### A search among crystals that contain antimony for a prescribed band gap

Which of 14 crystals that contain antimony has a band gap of 0.172 eV, within 0.030 eV? The candidates are calculated one by one with PBE in GPAW. The crystal structures used here had previously been relaxed with PBEsol. The mean atomic mass of each candidate is already known and is listed below.

| candidate | structure | mean atomic mass (u) |
|---|---|---|
| Al2Ga2SbAs3 | Amm2 | 67.5 |
| GaIn3Sb4 | Pmm2 | 112.7 |
| B4SbP3 | P-43m | 32.2 |
| AlInSbP | R3m | 73.6 |
| Ni2BiSb | P-6m2 | 112.0 |
| TlSbI4 | Cmmm | 139.0 |
| GaInBiSb | R3m | 128.8 |
| Al2SbAs | F-43m | 62.7 |
| Ce2SbO2 | I4/mmm | 86.8 |
| OsSb2 | Pnnm | 144.6 |
| InBSbP | P3m1 | 69.6 |
| Ga2InSb2P | I-4m2 | 88.1 |
| AlB2Sb3 | Imm2 | 69.0 |
| Al4Sb3As | P-43m | 68.5 |

Within crystals that contain antimony, earlier results show a smaller band gap mostly accompanying a higher mean atomic mass, which guides the selection.

The search begins with Al2SbAs, which gives 0.514 eV.

As the value exceeds the target, the next candidate is chosen with a higher mean atomic mass. This is Ga2InSb2P (88.1 u), which yields 0.000 eV.

A straight line through the last two results puts the target at a mean atomic mass of about 79.6 u. Of the remaining candidates, AlInSbP comes nearest (73.6 u), and it gives 0.191 eV.

This crystal is the one looked for, and no further candidates need to be examined.